### Matching a density specification within crystals that contain silicon

Question: which of 12 crystals that contain silicon has a density of 3.1 g/cm³, within 0.2 g/cm³? The density is calculated for one candidate at a time with CHGNet 0.3.0 in the chgnet package.

Each candidate's mean atomic mass is available beforehand, as listed here.

```
candidate           mean atomic mass (u)
SiGe7 (Pmm2)                       67.06
TiSi2O6 (C2)                       22.23
LaMn2Si2 (I4/mmm)                  60.99
Fe5Si3 (P6_3/mcm)                  45.44
SiC (wurtzite)                     20.05
Co2Si (P6_3/mmc)                   48.65
MgCdCu4Si2Se8 (Pm)                 67.43
TiSi3O8 (C2/m)                     21.68
ZrSiO4 (I-4m2)                     30.55
YScSi2O7 (C2)                      27.46
Hf3Si3N8 (R3)                      52.27
Si3SnO8 (P2/m)                     27.58
```

Among crystals that contain silicon, a higher mean atomic mass has mostly gone with a higher density in earlier results, and the search uses this as a guide.

1. Starting with SiGe7 gives a density of 4.8 g/cm³.
2. Next, Fe5Si3, picked for its lower mean atomic mass of 45.44 u because the last value was too high. It returns 6.8 g/cm³.
3. Against expectation, Fe5Si3 lands further from the target. Mean atomic mass alone does not decide the outcome, and the search goes on. With the result too high, the search moves to SiC, whose mean atomic mass is 20.05 u, a lower value. It yields 3.2 g/cm³.

The crystal meets the requirement, so no further candidates are checked. Total: three runs.